The aim of this part of the work was to locate the strain along [0001] under uniaxial stress for which the phonon-limited hole mobility at 300 K along the stress of AlBSbP (P3m1) equals 418.7 cm²/(V s) within a tolerance of 4.0 cm²/(V s). The calculations were carried out with PBEsol in Quantum ESPRESSO 7.5. The mobility also draws on other calculations: HSE06 bands from VASP, and GGA electron–phonon couplings from Quantum ESPRESSO. Since runs are possible only at 0, +0.8, +1.6 and +2.4 %, the answer is restricted to these values.

The first calculation, at 0 %, gives 441.8 cm²/(V s).

With the first run at the edge of the range giving too high a value, the search could continue in one direction only, and the run at +0.8 % then gave 421.4 cm²/(V s).

The result is thus within the tolerance, and the search concluded after two runs in total.